At what biaxial strain in the (0001) plane does TiS2 (CdI2 type) reach a Fermi velocity of 3.649 ×10⁵ m/s, within 0.050 ×10⁵ m/s? I worked it out with PBE+D3(BJ) calculations in VASP. For this I'm restricted to runs at -2.4, -1.2, 0 and +1.2 %.

At 0 % the first calculation gives 3.364 ×10⁵ m/s. That falls short of the target. With only one run the direction is unknown, so I checked +1.2 %, which gives 3.075 ×10⁵ m/s. A straight line through the last two runs reaches the target at about −1.2 %. The nearest setting I can use is −1.2 %, which gives 3.654 ×10⁵ m/s. This is close enough to 3.649 ×10⁵ m/s, so no further runs were needed.